Which biaxial strain in the (100) plane gives VSnS4 (P2/m) a mean nearest-neighbour distance of 2.415 Å, to within 0.001 Å? Calculations with PBE+D3(BJ) in the unnamed code are used to find out. Consider only -1.5, -0.75, 0, +0.75 and +1.5 %, since runs at any other setting are not possible here.

The first run, at +1.5 %, gives 2.419 Å. The value so far is too high. Since stretching a crystal usually moves its atoms apart, the next setting is +0.75 %. It gives 2.415 Å. Since this agrees with the target 2.415 Å within the tolerance, the search stops here.